Among 15 crystals that contain lanthanum, one with a band gap of 4.0 eV, within 0.2 eV, is sought. Calculations use PBEsol in VASP, one candidate per run. The candidates, with their known mean atomic mass:

```
candidate   structure  mean atomic mass (u)
La3PbC          Pm-3m                   127
NaLaMg4As4       P2/m                    56
LaMnRuSi2       I-4m2                    70
La2C2SO            Cm                    58
LaLuYScO6          R3                    54
LaH3C3O6          R3m                    21
La2CdSiO6         R-3                    51
LaSc4AlN6        C2/m                    36
LaMnCoSi2       I-4m2                    62
LaLu2YO6           Pm                    67
La2GaCo2As       Imm2                    90
LaMnZn2        P4/mmm                    81
LaNb2CuO7       I-4m2                    45
La2ZnSiO6      P4/mmm                    47
La2CoO4        I4/mmm                    57
```

Earlier results for crystals that contain lanthanum show that those with a higher mean atomic mass mostly have a smaller band gap. This guides the choice of the next candidate.

1. The first candidate is LaSc4AlN6, with a band gap of 0.3 eV.
2. LaH3C3O6 follows, chosen for its lower mean atomic mass of 21 u. Result: 4.0 eV.

With this result inside the tolerance, this crystal is the answer. The search ends.